Selecting from crystals of space group Cm a crystal of given band gap

There are 13 crystals of space group Cm to choose from, and the aim is a band gap of 1.39 eV, within 0.10 eV. Each candidate's band gap is computed separately at the HSE06 level in VASP. Before these calculations, the structures were relaxed using r2SCAN. The candidates, together with their mean atomic mass, already known, are set out below.

```
candidate    mean atomic mass (u)
Ge3C5                        34.7
MgAu2SiSe3S                  89.4
ZrHfN2O                      62.7
Sc3InO6                      34.6
Ga2In2Sb3P                   95.7
Al2GaIn3N6                   46.0
Zn4TeSe2S                    72.4
AlIn2As2P                    72.9
BaSrP2O6                     38.3
Sn2Sb2Te3S2                 103.1
BaSrAs2O6                    47.1
BaSrSb2O6                    56.4
LaSc3Bi2O9                   55.7
```

The choice is guided by earlier results for crystals of space group Cm, in which the band gap is mostly smaller where the mean atomic mass is higher. The calculation for ZrHfN2O, the first candidate, yields 2.90 eV. The next candidate, MgAu2SiSe3S, has a higher mean atomic mass, namely 89.4 u, since the last result was too high. Its value is 1.17 eV. Being too low, the result points towards a lower mean atomic mass. The choice falls on AlIn2As2P (72.9 u), which gives 1.48 eV. This is the crystal that was looked for, and no further candidates need be examined.